This section determines the pressure required for AlCuAg (Imm2) to reach a lattice parameter c of 8.6788 Å within 0.0050 Å. All runs were performed in SIESTA at the PBEsol level. Calculations are available only at 0, 1.5, 3 and 6 GPa.

Starting at 0 GPa gave 8.7021 Å.
It is known that pressure usually shortens the lattice parameters. Because the current value is too high, 1.5 GPa was chosen next, and it yielded 8.6771 Å.
With this result inside the tolerance, the search was concluded after two runs.
An exact value of 8.6788 Å would be expected at approximately 1.40 GPa, by interpolation between the runs.